A crystal with a target density from a set of crystals of space group R-3m that contain sulfur

Among 13 crystals of space group R-3m that contain sulfur, we search for one with a density of 7.82 g/cm³, within 0.20 g/cm³. Candidates are calculated one at a time with PBE in the unnamed plane-wave code.

For all candidates, the mean atomic mass is known beforehand:

```
candidate,mean atomic mass (u)
Hf3SnS8,75.9
Cd3S2,80.3
Cd2Se3S,82.3
Mg2SO,24.2
Ge3Te2S,84.2
Si4S,28.9
TlBiS2,119.4
Se3S2,60.2
Hf3SnS4,97.8
Li3SiS2,18.8
Tl3S2,135.5
Au2S3,98.0
Mg2S3,29.0
```

Among crystals of space group R-3m that contain sulfur, a higher mean atomic mass has mostly gone with a higher density in earlier results. The search uses this as a guide. The search begins with Li3SiS2, at 1.33 g/cm³. Since the value falls short of the target, TlBiS2 follows, with a higher mean atomic mass (119.4 u) and a result of 7.12 g/cm³. A straight line through the last two results puts the target at a mean atomic mass of about 131.6 u. Of those left, Tl3S2 comes nearest (135.5 u) and gives 7.79 g/cm³. This is within tolerance of the target, 7.82 g/cm³, so this crystal is the one sought. The search took three runs.